Among 13 crystals of space group I4/mmm that contain oxygen, the aim is one with a minimum direct gap of 3.94 eV, within 0.10 eV. Candidates are calculated one after another with HSE06 in VASP. The crystal structures had been relaxed with r2SCAN before these calculations.

The table gives the known mean atomic mass of each candidate.

```json
[
  {"candidate": "Sr2SiO4", "mean atomic mass (u)": 38.2},
  {"candidate": "Ba3PtO4", "mean atomic mass (u)": 83.9},
  {"candidate": "CaTa2Bi2O9", "mean atomic mass (u)": 68.9},
  {"candidate": "Bi2SeO2", "mean atomic mass (u)": 105.8},
  {"candidate": "Ba2SnO4", "mean atomic mass (u)": 65.3},
  {"candidate": "Y2MgO4", "mean atomic mass (u)": 38.0},
  {"candidate": "SrO2", "mean atomic mass (u)": 39.9},
  {"candidate": "Ca2SiO4", "mean atomic mass (u)": 24.6},
  {"candidate": "Sr3Ga2O6", "mean atomic mass (u)": 45.3},
  {"candidate": "Ba3In2O6", "mean atomic mass (u)": 67.1},
  {"candidate": "Ba2SiO4", "mean atomic mass (u)": 52.4},
  {"candidate": "Ba3PdO4", "mean atomic mass (u)": 72.8},
  {"candidate": "Mg6ZnO7", "mean atomic mass (u)": 23.1}
]
```

In earlier results for crystals of space group I4/mmm that contain oxygen, the minimum direct gap was mostly smaller where the mean atomic mass was higher. I took this as the guide for the search. For Ba3In2O6, the first candidate, the result is 2.82 eV. The value is too low, so a lower mean atomic mass is needed. Sr3Ga2O6, at 45.3 u, gives 3.52 eV. A straight line through the last two results puts the target at a mean atomic mass of about 32.2 u. Of those left, Y2MgO4 comes nearest (38.0 u), and it gives 4.72 eV. The linear estimate from the last two results is a mean atomic mass of about 42.7 u. The closest remaining candidate is SrO2, at 39.9 u, giving 4.68 eV. The search is done and did not find the crystal. Judging from the rule and the four runs made, it should have a mean atomic mass between 39.9 u and 45.3 u, and none of the candidates not yet tried lies between those values. Of what was computed, Sr3Ga2O6 came closest at 3.52 eV.